# Which of the crystals of space group R3m that contain fluorine reaches the wanted elastic constant C33

Among 15 crystals of space group R3m that contain fluorine, the one with an elastic constant C33 of 65.40 GPa, within 5.00 GPa, was sought by calculating one candidate after another with SevenNet-0 in SevenNet 0.13.0.

Earlier calculations give the formation energy of every candidate, and these values are collected in the following table.

```
candidate  formation energy (eV/atom)
PrYO2F2                       -3.7984
SmYO2F2                       -3.8415
Ca2ClF3                       -3.5205
Pb2ClF3                       -2.0674
LiHg5O3F5                     -1.0985
LiZn5O3F5                     -1.9648
BaZrO2F2                      -3.3544
BaHfO2F2                      -3.4243
SrEuNF                        -1.9522
LuYO2F2                       -3.8872
Sr2ClF3                       -3.5480
CaZrO2F2                      -3.4938
BaSnO2F2                      -2.3710
CaHfO2F2                      -3.5808
SrCaNF                        -1.9577
```

The choice of candidates was guided by a trend seen earlier for crystals of space group R3m that contain fluorine: where the formation energy is higher, the elastic constant C33 is mostly lower. The first candidate is BaZrO2F2, whose elastic constant C33 comes out as 179.61 GPa. The value is too high, which points to a crystal with a higher formation energy, and LiHg5O3F5, whose formation energy is -1.0985 eV/atom, yields 66.80 GPa. At 66.80 GPa, the result for LiHg5O3F5 meets the target of 65.40 GPa, which ends the search after two runs.